The biaxial strain in the (0001) plane that gives YOs2 (P6_3/mmc) a chosen density

The search varies the biaxial strain in the (0001) plane until the density of YOs2 (P6_3/mmc) matches 15.729 g/cm³ within 0.040 g/cm³, using LDA in VASP. Runs are possible at -4.5, -3, -1.5 and 0 % only.

The first run, at 0 %, gives 15.002 g/cm³. So far the result is too low, and stretching a crystal usually lowers its density. The next run therefore uses −3 % and yields 15.466 g/cm³.

By a linear estimate from the last two runs, the target lies at about −4.7 %. At the nearest setting, −4.5 %, the result is 15.730 g/cm³. The value falls within the tolerance of the target, which ends the search.